Here the share of Zn replaced by Cd is varied until the mean nearest-neighbour distance of Zn5TeS4 (I-4m2) comes to 2.359 Å, allowing 0.010 Å either way. Each run is a PBEsol calculation in the unnamed code. Runs can be set up at 0, 40, 60, 80 and 100 %, but not at any setting other than these.

The first calculation is at 80 % and yields 2.506 Å. Since the result is too high and a single run cannot tell the direction, I checked 60 % as well. The result there is 2.450 Å.

Drawing a straight line through the last two points puts the target near 27 %. I used 40 %, the closest available setting, and got 2.408 Å. Fitting a straight line to the last two runs gives roughly 17 %. Taking the nearest available setting, 0 %, the result is 2.362 Å. That falls within the tolerance around the target, which ends the search.